We want to find the biaxial strain in the (0001) plane at which ZnSiN2 (P3m1) has a minimum direct gap of 2.049 eV, to within 0.010 eV. The calculations are done with G0W0@PBE in VASP. Before these calculations, all structures were relaxed with PBEsol. The runs can only be carried out at the following settings: -0.75, 0, +0.75 and +1.5 %.

We begin with 0 %, which yields 1.973 eV.
Too low. To learn the direction, we make a second run at -0.75 %, which yields 2.043 eV.
This lies within the tolerance around the target of 2.049 eV, so the search ends after two runs.